## Searching among crystals of space group P4/mmm for a target formation energy

The aim is to find which of 12 crystals of space group P4/mmm has a formation energy of -2.8463 eV/atom, within 0.1000 eV/atom. The formation energy is calculated for one candidate at a time with MACE-MPA-0 in MACE. Earlier calculations give the following values of mean nearest-neighbour distance for the candidates.

| candidate | mean nearest-neighbour distance (Å) |
|---|---|
| BaZr3O6 | 2.26 |
| CaMgZr2P4 | 2.68 |
| NbAl5Rh4 | 2.61 |
| HfNbCN | 2.26 |
| NbCrSiC | 2.26 |
| Sr2TiPbO6 | 2.16 |
| HfCrCN | 2.17 |
| Al2Cu | 2.53 |
| SrTi3O6 | 2.10 |
| La2MgCu | 3.22 |
| MnAl2Co | 2.51 |
| GePb3Te2S2 | 3.04 |

For crystals of space group P4/mmm, earlier results show that a larger mean nearest-neighbour distance mostly goes with a higher formation energy, and the choice of candidates followed this trend.

1. For the first candidate, CaMgZr2P4, the result is -0.9855 eV/atom.
2. The value lies above the target. The next candidate, Sr2TiPbO6, has a smaller mean nearest-neighbour distance of 2.16 Å and gives -2.4909 eV/atom.
3. The result is above the target, so we choose a crystal with a smaller mean nearest-neighbour distance, namely SrTi3O6 (2.10 Å). It gives -2.8320 eV/atom.

This crystal meets the target within the tolerance, which ended the search after three runs.